Searching over the strain along [001] under uniaxial stress for a wanted band gap in ScInN2 (Pmn2_1)

The target for ScInN2 (Pmn2_1) is a band gap of 1.492 eV, within 0.005 eV. The setting to find is the strain along [001] under uniaxial stress, and PBEsol calculations in the unnamed code are used for it. Only a fixed set of settings can be run here: 0, +0.8, +1.6 and +2.4 %.

We start at 0 % and get 1.525 eV. We started at the end of the range, and the result came out too high. That leaves settings on one side only. Next is +0.8 %, which gives 1.495 eV. Close enough to the target of 1.492 eV. The search ends after two runs.